The task is to pick out, from 9 crystals of three elements, one with a minimum direct gap of 1.53 eV within 0.10 eV. The candidates are calculated singly with mTASK in VASP 6.6.1. For the geometry, we relied on structures relaxed earlier with HSE06.

Here is the mean atomic mass of each candidate, which we already know:

| candidate | structure | mean atomic mass (u) |
|---|---|---|
| AlAgSe2 | I-42d | 73.2 |
| ScB3N4 | P-43m | 16.7 |
| InCuTe2 | I-42d | 108.4 |
| SrCu2O2 | I4_1/amd | 49.3 |
| Ba3PbO4 | Amm2 | 85.4 |
| TaAgO3 | cubic perovskite | 67.4 |
| GaBN2 | P3m1 | 27.1 |
| Ag2SiTe3 | Cmc2_1 | 104.4 |
| Zn2SiO4 | Cmmm | 31.8 |

In earlier results for crystals of three elements, those with a higher mean atomic mass have tended to show a smaller minimum direct gap, and we use that to choose the next candidate. Starting with TaAgO3, we get a minimum direct gap of 3.09 eV. The result is above the target, so the next pick has a higher mean atomic mass. That is InCuTe2, with 108.4 u, and it gives 0.84 eV. A straight line through the last two results puts the target at a mean atomic mass of about 95.8 u. Of the candidates left, Ag2SiTe3 comes closest, with 104.4 u, and it gives 1.47 eV. This is the one we were looking for, found after three runs.